Using PET-OMat-S in UPET 0.3.1, we calculate the elastic constant C11 of 14 crystals that contain yttrium one by one until a value of 157.8 GPa, within 10.0 GPa, is found.

As a starting point, the table below gives the formation energy of each candidate, taken from earlier calculations.

| candidate | formation energy (eV/atom) |
|---|---|
| YScN2 (I4_1/amd) | -1.8178 |
| Y3Sc2GaN6 (P3m1) | -1.4919 |
| YSc2Al2N5 (R3m) | -1.5105 |
| YAlN2 (P4/mmm) | -1.0779 |
| YAg3B (Pm-3m) | 0.1065 |
| YNbFe4 (F-43m) | -0.0329 |
| LaY2 (P-6m2) | 0.0261 |
| YMn2Al3 (P6/mmm) | -0.3074 |
| YAlN2 (P-6m2) | -1.1231 |
| YAl2Ga4AsN8 (I-4m2) | -0.5577 |
| Y3Mg4Sc (Im-3m) | -0.0785 |
| SrY2Si2 (P4mm) | -0.2742 |
| Y2NiSi3 (P-6m2) | -0.7138 |
| Y2AlCo2As (P4mm) | -0.6373 |

For crystals that contain yttrium, earlier results indicate that the elastic constant C11 is mostly lower when the formation energy is higher. The search makes use of this. A first calculation for Y2AlCo2As yields 119.2 GPa. With the result below the target, we continue with Y2NiSi3, whose formation energy is lower at -0.7138 eV/atom. It gives 162.0 GPa. This value agrees with the target of 157.8 GPa within the tolerance, so this crystal is the one looked for.